At which pressure does the minimum direct gap of CO2 (Pa-3) reach 9.11 eV, within 0.05 eV? We answer this with HSE06+D3 calculations in VASP. Only the settings 0, 2, 4 and 8 GPa are available for runs.

The first run, at 0 GPa, gives 8.57 eV.

Since the first run already sat at the end of the range and fell short of the target, only settings on one side are left. Next is 2 GPa: 8.79 eV.

A straight line through the two latest runs hits the target near 4.9 GPa, so the next run is at 4 GPa. It gives 8.95 eV.

Still short of the target, so we continue in the same direction to 8 GPa and get 9.21 eV.

Neither 4 GPa nor 8 GPa gives a result within the tolerance, although the target 9.11 eV lies between them and no setting lies in between. Of the two, 8 GPa is closer, with 9.21 eV. A linear estimate places the target at about 6.5 GPa.